This study identifies, by calculation, the pressure required for the density of NbWSe2S2 (P-6m2) to equal 7.33 g/cm³ within 0.01 g/cm³. All runs use PBE+D3(BJ) as implemented in VASP 6.6.1. Runs are available exclusively at 0, 0.5, 1, 1.5 and 2 GPa, and no intermediate settings were examined.

An initial run at 0 GPa yields 7.19 g/cm³. The result to date is too low. It is established that pressure raises the density, so the search continues with 0.5 GPa, for which a value of 7.26 g/cm³ is obtained. From a linear estimate through the last two points, the target should lie at roughly 1.00 GPa. At 1 GPa, the closest available setting, we obtain 7.33 g/cm³. This value meets the target within the tolerance, and no further calculations are required.